# A target mean nearest-neighbour distance among crystals of space group P4mm

Which of 12 crystals of space group P4mm has a mean nearest-neighbour distance of 1.985 Å, within 0.030 Å? To find out, we calculate the mean nearest-neighbour distance with PBE+D3(BJ) in VASP, one candidate at a time. We do not need to calculate the mean atomic mass, because it is already known for all candidates, and the table lists it.

| candidate | mean atomic mass (u) |
|---|---|
| TiZnBi2O6 | 62.7 |
| InHgO2 | 86.9 |
| CuSbBr2F2 | 63.9 |
| Al2SbAs | 62.7 |
| MgCuO2 | 30.0 |
| Ga2SbAs | 84.0 |
| CaZnSn2O4 | 50.9 |
| Mg3CdO4 | 31.2 |
| Zn2Cd3Sn3O8 | 59.5 |
| Ba2ScAuCl8 | 66.7 |
| AgPO2 | 42.7 |
| CuSbCl2F2 | 49.0 |

Our choice was guided by earlier results for crystals of space group P4mm, which show that those with a higher mean atomic mass mostly also have a larger mean nearest-neighbour distance. Our first choice is Al2SbAs, with a calculated mean nearest-neighbour distance of 2.613 Å. Since we are above the target, we look for a lower mean atomic mass. For MgCuO2 it is 30.0 u, and the result is 1.995 Å. This is the crystal we were looking for, so the search ends here after two runs.